The task is to bring the volume per atom of WO3 (ReO3 type) to 13.855 Å³, within 0.030 Å³, by changing the biaxial strain in the (001) plane. Each run is a PBE calculation in SIESTA. The choice is limited to -1, -0.5, 0, +0.5 and +1 %. A run at a setting in between is not possible.

The first setting is -0.5 %. It gives 13.971 Å³.

So far the result is too high. Because stretching a crystal usually gives it more volume, the next setting is -1 %. It gives 13.840 Å³.

This is close enough to 13.855 Å³. The search ends after two runs.

To hit 13.855 Å³ exactly, the setting would be about -0.943 %, interpolated between the runs.